The target is a heat capacity at 300 K of 23.2 J/(K·mol of atoms), within 0.2 J/(K·mol of atoms). The candidates are 9 crystals of space group Pm-3m. They are calculated one after the other with PBEsol in VASP. The volume per atom of every candidate has been calculated before. These values appear in the table.

| candidate | volume per atom (Å³) |
|---|---|
| Ca3PbTe4 | 32.051 |
| CaMg3O4 | 10.643 |
| TiGa3N4 | 9.618 |
| CdNi3C | 11.071 |
| Y4SbP3 | 23.732 |
| Hf3NbC4 | 11.866 |
| Ba4SeS3 | 32.608 |
| Rb3KBr4 | 39.029 |
| Mg8Si3Pb | 22.330 |

The choice is guided by earlier results. For crystals of space group Pm-3m, a larger volume per atom mostly means a higher heat capacity at 300 K.

Rb3KBr4 is calculated first and gives 26.1 J/(K·mol of atoms). Since the result is too high, the next choice is Y4SbP3, with a smaller volume per atom of 23.732 Å³. The calculation gives 23.6 J/(K·mol of atoms). Drawing a straight line through the last two points gives a volume per atom near 21.284 Å³. Mg8Si3Pb, at 22.330 Å³, is the nearest remaining choice. It yields 23.3 J/(K·mol of atoms). This is within the tolerance. The search is complete.